Which of 12 crystals that contain strontium has a Young's modulus of 195.2 GPa, within 7.0 GPa? The Young's modulus is calculated with SevenNet-l3i5 in SevenNet 0.13.0, one candidate at a time. Earlier calculations give the formation energy for every candidate. The values are as follows.

```json
[
  {"candidate": "SrTaNO2 (P4mm)", "formation energy (eV/atom)": -2.36},
  {"candidate": "Sr5Ca3 (I4/mmm)", "formation energy (eV/atom)": 0.01},
  {"candidate": "SrCaCu2S4 (P4/mmm)", "formation energy (eV/atom)": -1.03},
  {"candidate": "Sr2HfMoN4 (C2/m)", "formation energy (eV/atom)": -0.96},
  {"candidate": "Sr2CaSn3O9 (P4/mmm)", "formation energy (eV/atom)": -2.14},
  {"candidate": "Sr2Li2SeSF2 (P4mm)", "formation energy (eV/atom)": -2.50},
  {"candidate": "Sr2NiCuP2 (P-6m2)", "formation energy (eV/atom)": -0.84},
  {"candidate": "SrTi2PbO6 (Fm-3m)", "formation energy (eV/atom)": -2.72},
  {"candidate": "Sr2Sc2As2C (P-6m2)", "formation energy (eV/atom)": -0.55},
  {"candidate": "Sr4Li4Al3Sn (P3m1)", "formation energy (eV/atom)": -0.18},
  {"candidate": "Sr3MgNb2O9 (P-3m1)", "formation energy (eV/atom)": -2.86},
  {"candidate": "SrCa2P2 (P-3m1)", "formation energy (eV/atom)": -1.13}
]
```

Earlier results for crystals that contain strontium show that those with a higher formation energy mostly have a lower Young's modulus. This guides the choice.

SrCaCu2S4 is calculated first and gives a Young's modulus of 60.1 GPa. This is too low, so a crystal with a lower formation energy is next: SrTi2PbO6, with -2.72 eV/atom. It gives 235.4 GPa. A straight line through the two most recent points reaches the target at a formation energy of roughly -2.33 eV/atom. The nearest candidate left is SrTaNO2, at -2.36 eV/atom, and its result is 190.2 GPa. This is the crystal sought. The search ends after three runs.